Problem: for GaCuI4 (P2/m), which pressure brings the volume per atom to 26.716 Å³ within 0.200 Å³? Each trial is a PBE+D3(BJ) calculation in GPAW. We may compute the crystal at 0, 1.5, 3, 4.5 and 6 GPa and at no other setting.

At 0 GPa, the first run gives 30.371 Å³. With the value too high and given that pressure lowers the volume per atom, the search moves to 1.5 GPa. Result: 28.711 Å³. Drawing a straight line through the last two points puts the target near 3.3 GPa. We run the nearest setting, 3 GPa, and get 27.591 Å³. A linear estimate gives about 4.2 GPa. The nearest setting that can be run is 4.5 GPa. It gives 26.721 Å³. This is within the tolerance, and the search stops here, after four runs.